The aim is to find the share of Te replaced by S at which In2Te3 (Imm2) has a lattice parameter c of 5.798 Å, within 0.020 Å. The runs were made with PBE in ABINIT 10.8.3. Calculations can be run only at the settings 0, 33.3, 66.7 and 100 %, so the answer has to be taken from among these values.

The result of the first run, at 0 %, is 6.382 Å. The first run used a setting at one end of the available range, and its result was too high. Only settings on one side of it remain, so the next run uses 66.7 %, which gives 5.784 Å. The target, 5.798 Å, is reached within the tolerance, so the search ends.